Setting the mean nearest-neighbour distance of HfTa3NbC5 (Imm2) by varying the biaxial strain in the (001) plane

Using PBE in VASP 6.6.1, we search for the biaxial strain in the (001) plane at which the mean nearest-neighbour distance of HfTa3NbC5 (Imm2) equals 2.2212 Å, give or take 0.0020 Å. Calculations are available only at -1.5, -0.75, 0, +0.75 and +1.5 %, so the answer has to be one of these settings.

We begin at 0 % and obtain 2.2408 Å. At present the result is too high. We know that stretching a crystal usually moves its atoms apart, and this points towards -1.5 %. That setting gives 2.2212 Å. With 2.2212 Å at -1.5 %, the target of 2.2212 Å is met, after two runs.